Search among crystals that contain aluminium for a target minimum direct gap

This entry searches 9 crystals that contain aluminium for one with a minimum direct gap of 5.1 eV, within 0.2 eV. Candidates are calculated one by one with rSCAN in VASP. The mean atomic mass of each candidate is already known:

| candidate | mean atomic mass (u) |
|---|---|
| AlAsO4 (P3_221) | 28 |
| GaAlP2 (Pmc2_1) | 40 |
| KAlSiO4 (P31c) | 23 |
| AlInSbAs (P3m1) | 85 |
| Y2AlN3 (P-3m1) | 41 |
| AlGaSbAs (P3m1) | 73 |
| Al3As2P (P3m1) | 44 |
| KAlSnO4 (P31c) | 36 |
| AlGaO3 (R3m) | 29 |

For crystals that contain aluminium, earlier results indicate that the minimum direct gap is mostly smaller where the mean atomic mass is higher. The search uses this to decide which candidate to try.

1. AlInSbAs is calculated first. It gives 0.3 eV.
2. This is too low. The next candidate is AlAsO4, whose mean atomic mass is lower, at 28 u. It gives 5.0 eV.

That matches 5.1 eV. Search done after two runs.